Which of these 11 crystals that contain aluminium reaches a formation energy of -1.2635 eV/atom, within 0.0900 eV/atom? We find out by running PBEsol in VASP on one candidate after another.

Here is the mean nearest-neighbour distance for each candidate, taken from earlier calculations.

| candidate | structure | mean nearest-neighbour distance (Å) |
|---|---|---|
| Ta2AlRu | I4/mmm | 2.7254 |
| TiAlSb2O6 | Pmm2 | 1.9094 |
| Al2GaInP4 | Pmm2 | 2.3817 |
| AlGaO3 | Pmn2_1 | 1.7419 |
| ScZnAlSnN4 | Pm | 1.9828 |
| YSc4AlIn2N8 | C2/m | 2.2236 |
| ScTaVAlO8 | I-4 | 1.8652 |
| ScAlGa | Imma | 2.7740 |
| Y3AlN4 | P-43m | 2.0763 |
| Al2GaN3 | Immm | 2.0303 |
| Al5In3Sb4As2P2 | Cm | 2.5177 |

Earlier results give a guide for crystals that contain aluminium: when the mean nearest-neighbour distance is larger, the formation energy is mostly higher as well. First up is Y3AlN4, with a formation energy of -1.4082 eV/atom. Too low, so we move to a larger mean nearest-neighbour distance and try YSc4AlIn2N8 (2.2236 Å), which gives -1.3087 eV/atom. That matches -1.2635 eV/atom within the tolerance, so this crystal is our answer.